We look for the share of Zn replaced by Mg at which Zn4CdTe5 (Cm) has a density of 4.188 g/cm³, within 0.060 g/cm³. The runs use SevenNet-l3i5 in SevenNet. The set of settings for which results can be obtained is limited to 0, 12.5, 62.5, 87.5 and 100 %.

At 100 %, the first run yields 4.023 g/cm³. The first run, made at the end of the available range, gave too low a value. This leaves the settings on one side only. Of these, 62.5 % is next, and it yields 4.515 g/cm³.

Fitting a straight line to the last two runs gives roughly 87 %. The closest setting is 87.5 %, where the value is 4.183 g/cm³. This meets the target 4.188 g/cm³ within the tolerance. The search ends, having taken three runs.